Setting the volume per atom of YIn3 (Cu3Au type) by adjusting the biaxial strain in the (001) plane

This page records a search for the biaxial strain in the (001) plane at which the volume per atom of YIn3 (Cu3Au type) comes to 23.630 Å³, with a tolerance of 0.060 Å³. All runs use PBE in Quantum ESPRESSO 7.5. The set of possible runs is fixed: -4.5, -3, -1.5 and 0 %.

We start at -1.5 %, which gives 24.391 Å³. The value so far is too high. Since stretching a crystal usually gives it more volume, the next run moves to -4.5 %, which gives 23.610 Å³. That is within the tolerance, and the search is complete. By interpolation between the runs, exactly 23.630 Å³ would fall at about -4.42 %.